Adjusting the biaxial strain in the plane normal to [001] to set the energy above the undeformed crystal of Sn (diamond)

Calculations with r2SCAN in the unnamed code were made to find at which biaxial strain in the plane normal to [001] the energy above the undeformed crystal of Sn (diamond) would come to 1.6 meV/atom, with a tolerance of 0.5 meV/atom. Calculations could be performed at -3, -2.5, -2, -1.5, -1 and -0.5 %, and at these settings alone.

The value obtained in the first run, at -1.5 %, was 3.5 meV/atom. The value obtained so far was too high. Since the energy rises as the crystal is deformed further, the next run used -0.5 %, which gave 0.4 meV/atom. With the target between the values at -1.5 % and -0.5 %, the search continued at -1 %, in between, where it gave 1.6 meV/atom. It fell within the tolerance, so the search stopped at this point.

The complete record of runs, in the order in which they were made, is given in the following table.

\begin{tabular}{lr}
\hline
strain (\%) & energy above the undeformed crystal (meV/atom) \\
\hline
-1.5 & 3.5 \\
-0.5 & 0.4 \\
-1 & 1.6 \\
\hline
\end{tabular}